Target: an electron affinity of 3.92 eV, within 0.08 eV. Candidates: 8 films that contain zirconium. Each is calculated in turn with WC in SIESTA. Each crystal structure was first relaxed with PBEsol. The present values were calculated afterwards. Earlier calculations give the band gap for every candidate. The table lists them.

| candidate | crystal structure | film | band gap (eV) |
|---|---|---|---|
| ZrTiO4(010) | Pc | 9.9 Å | 3.563 |
| ZrPtGe(110) | half-Heusler | 10.8 Å | 0.161 |
| ZrHgS3(11-20) | R-3c | 6.6 Å | 0.681 |
| Zr2N2O(001) | Pnma | 16.8 Å | 0.778 |
| Zr3Se2O4(001) | – | 8 Å, Se at the surface | 0.767 |
| Zr3S2O4(001) | – | 8 Å, S at the surface | 1.392 |
| ZrHfO4(110) | I4_1/a | 3.6 Å | 3.649 |
| ZrO2(001) | – | 8 Å, O at the surface | 3.808 |

For films that contain zirconium, earlier results link the band gap to the electron affinity. A larger band gap mostly means a smaller electron affinity. Candidates are chosen accordingly.

1. Run 1: Zr3Se2O4(001). Result: 5.14 eV.
2. Too high. The next pick is ZrTiO4(010), whose band gap is larger, at 3.563 eV. It gives 3.90 eV.

This crystal matches the target of 3.92 eV. The search is complete after two runs.